Question: which of 13 films that contain sulfur has an electron affinity of 3.24 eV, within 0.05 eV? The electron affinity is calculated with r2SCAN in the unnamed plane-wave code, one candidate at a time. Lattice parameters and atomic positions come from an earlier relaxation with PBEsol.

The candidates and their band gap, taken from earlier calculations:

```
candidate          crystal structure                    film  band gap (eV)
ZnGa2S4(101)                   I-42m                  13.9 Å            2.4
Zn2Sn2SO5(001)                     –  12 Å, S at the surface            0.7
PdSeS(010)                    Pca2_1                   5.7 Å            1.0
Zn2CdHgS4(11-20)                P3m1                   7.9 Å            2.2
CsAg3S2(100)                    C2/m                  14.6 Å            0.8
GeSn4Te2S3(010)                  R3m                   8.3 Å            1.0
AlAgS2(11-20)                   P3m1                  12.2 Å            2.0
MgZn4Se4S(11-20)                 R3m                   8.0 Å            2.7
Li3PS4(100)                    I-42m                   5.5 Å            3.1
Hg5Te2Se2S(11-20)                R3m                   8.8 Å            0.9
MgCdSeS(11-20)                  P3m1                   6.3 Å            2.9
Pb4TeSe2S(110)                  P4mm                  12.3 Å            1.0
Zn4CdS5(11-20)                   R3m                   3.8 Å            3.0
```

The selection uses a trend seen in earlier results for films that contain sulfur: a larger band gap mostly comes with a smaller electron affinity.

1. Hg5Te2Se2S(11-20) is taken first. Result: 4.46 eV.
2. Above target, so the next choice is ZnGa2S4(101), with a larger band gap of 2.4 eV. It yields 4.11 eV.
3. The result is too high. Li3PS4(100), with a larger band gap of 3.1 eV, follows and gives 2.84 eV.
4. A straight line through the previous two results gives a band gap of about 2.9 eV for the target. Next is MgCdSeS(11-20) (2.9 eV), the nearest remaining, with 3.46 eV.
5. From the last two results, a linear estimate places the target at a band gap of about 3.0 eV. The candidate nearest to this is Zn4CdS5(11-20), with a band gap of 3.0 eV. It gives 3.26 eV.

Zn4CdS5(11-20) gives 3.26 eV and so meets the target.